# Setting the mean nearest-neighbour distance of Pb6Te3Se2S (C2) by means of biaxial strain in the (100) plane

The task is to find the biaxial strain in the (100) plane at which the mean nearest-neighbour distance of Pb6Te3Se2S (C2) reaches 3.038 Å, within 0.002 Å. Calculations with SevenNet-l3i5 in SevenNet 0.13.0 answer this. Calculations are available only at 0, +0.8, +1.6 and +2.4 %.

A first calculation at 0 % yields 3.097 Å.

The first run used an extreme setting. Its value was too high. Only settings on one side remain. The next run uses +1.6 %. It gives 3.045 Å.

The direction is right, the step too short. The next setting is +2.4 %. It yields 3.033 Å.

No setting meets the tolerance. The target of 3.038 Å falls between the results for +1.6 % and +2.4 %. These two settings are neighbours. +2.4 % comes closest, at 3.033 Å. Linear interpolation puts the target at about +2.07 %.